The task is to find which of 14 crystals that contain antimony has a maximum zone-centre phonon frequency without LO shift of 283.48 cm⁻¹, within 8.00 cm⁻¹. The maximum zone-centre phonon frequency without LO shift is calculated for one candidate at a time, with PBEsol in VASP 6.6.1. We begin from the mean nearest-neighbour distances obtained in earlier calculations, shown for each candidate in the table that follows.

| candidate | structure | mean nearest-neighbour distance (Å) |
|---|---|---|
| Rb3Sb | P6_3/mmc | 3.6627 |
| SrSbP | P4/nmm | 2.6437 |
| In5SbP4 | I-4m2 | 2.5832 |
| MgAuSb | half-Heusler | 2.7934 |
| Al2Ga2SbAs3 | Pm | 2.4795 |
| Al5GaSb6 | Pmm2 | 2.6637 |
| Ga2SbAs | Pmn2_1 | 2.4957 |
| AlIn6Sb7 | R3 | 2.7689 |
| ScSbO4 | I4_1/amd | 1.9261 |
| NaSbS2 | R-3m | 2.7856 |
| AlGa2SbAs2 | Imm2 | 2.5003 |
| Ag2AuSb | P-3m1 | 2.8497 |
| AlIn4Sb5 | Imm2 | 2.7614 |
| K5CuSb2 | R-3m | 3.1376 |

Among crystals that contain antimony, a larger mean nearest-neighbour distance has mostly gone together with a lower maximum zone-centre phonon frequency without LO shift in earlier results. This trend, which we apply only within crystals that contain antimony, guides our choice.

The first candidate is AlGa2SbAs2, whose maximum zone-centre phonon frequency without LO shift comes out at 356.39 cm⁻¹. The value is too high. A larger mean nearest-neighbour distance should help, so we take Al5GaSb6, whose mean nearest-neighbour distance is 2.6637 Å, and obtain 331.35 cm⁻¹. Taking the last two results as points on a straight line places the target at a mean nearest-neighbour distance near 2.9761 Å. With 2.8497 Å, Ag2AuSb is the nearest remaining candidate. It gives 162.18 cm⁻¹. On a straight line through the last two points, the target corresponds to a mean nearest-neighbour distance of about 2.7163 Å. We therefore take AlIn4Sb5, whose mean nearest-neighbour distance of 2.7614 Å is the closest left, and obtain 296.72 cm⁻¹. The result is too high, so we pick MgAuSb, which has a larger mean nearest-neighbour distance of 2.7934 Å. Its calculation gives 198.10 cm⁻¹. Since the result is below the target, we turn to a crystal with a smaller mean nearest-neighbour distance, namely AlIn6Sb7 (2.7689 Å). It gives 288.94 cm⁻¹. We have therefore found the crystal in question and can stop here.